Using PBE in VASP, I look for the biaxial strain in the (100) plane at which the density of states near the Fermi level of Ce2InCoAg (Pmc2_1) equals 1.876 states/eV per atom, within 0.004 states/eV per atom. Keep in mind that the calculations cover just -2, -1, 0, +1 and +2 %. Values in between were not computed.

At -1 %, the first result is 1.825 states/eV per atom. The value is below the target. With a single run I cannot tell the direction, so I try +1 % next and get 1.879 states/eV per atom. Close enough: the search finishes here, after two runs in total. Exactly 1.876 states/eV per atom would lie at about +0.89 %, interpolating between the runs.